Target: a volume per atom of 9.494 Å³ for MgZnO2 (P4/mmm), within 0.010 Å³. The biaxial strain in the (001) plane is varied in WC runs with Quantum ESPRESSO. Calculations can be done at -0.75, 0, +0.75 and +1.5 % and at no other settings.

A first run at +0.75 % yields 9.659 Å³. The current result is too high. This points to 0 %, because stretching a crystal usually gives it more volume, and the run at 0 % gives 9.579 Å³.

A straight line through the two latest runs hits the target at about −0.80 %. At −0.75 %, the nearest available setting, the result is 9.501 Å³. This meets the target of 9.494 Å³ within tolerance, and no further runs are needed.